We want the biaxial strain in the (0001) plane at which GaIn6Te6Se (R3m) has a volume per atom of 28.13 Å³, give or take 0.03 Å³. To find it we run PBEsol calculations with VASP 6.6.1. Keep in mind, though, that runs are possible at -1, 0, +1 and +2 % and nowhere in between.

The first run is at 0 %, and it comes out at 27.93 Å³. What we have so far is too low. Physics helps here: stretching a crystal usually gives it more volume. Following that, the next setting is +2 %, and it gives 28.34 Å³. The linear estimate from the last two runs is about +1.0 %. We take +1 %, as close as we can get, which gives 28.15 Å³. So +1 % is the setting we were after, with 28.15 Å³ against a target of 28.13 Å³. That took three runs.